Search among crystals of space group P3m1 for a target effective hole mass

The aim is to find, among 12 crystals of space group P3m1, one with an effective hole mass of 0.752 mₑ within 0.030 mₑ. Candidates are calculated one at a time with mBJ in VASP. The structures used were those relaxed previously with r2SCAN, a separate method.

The minimum direct gap of every candidate is known from previous calculations and is tabulated as follows.

<table>
<tr><th>candidate</th><th>minimum direct gap (eV)</th></tr>
<tr><td>HgCdTe2</td><td>0.61</td></tr>
<tr><td>Zn4Te2SeS</td><td>1.77</td></tr>
<tr><td>MgCdHgSe3</td><td>1.25</td></tr>
<tr><td>Al2BN3</td><td>5.50</td></tr>
<tr><td>ZnHgTeSe</td><td>0.52</td></tr>
<tr><td>ZnCdTe2</td><td>1.87</td></tr>
<tr><td>Cd4Te2SeS</td><td>1.34</td></tr>
<tr><td>Cd6SeS5</td><td>2.16</td></tr>
<tr><td>ZnPbS2</td><td>2.29</td></tr>
<tr><td>Mg2ZnO3</td><td>3.79</td></tr>
<tr><td>ZnHgTeS</td><td>0.37</td></tr>
<tr><td>Cd2Hg2SeS3</td><td>1.19</td></tr>
</table>

Among crystals of space group P3m1, a larger minimum direct gap has in earlier results mostly gone with a larger effective hole mass. The search makes use of this.

The first candidate is ZnCdTe2, whose effective hole mass comes out as 0.382 mₑ. As the value is below the target, Mg2ZnO3 is tried next, having a larger minimum direct gap (3.79 eV). It yields 1.432 mₑ. A linear estimate places the target at a minimum direct gap of about 2.55 eV. Among the remaining candidates, ZnPbS2 is nearest with 2.29 eV, and its result is 0.746 mₑ. With the target at 0.752 mₑ, this result is close enough, and the search concludes with this crystal.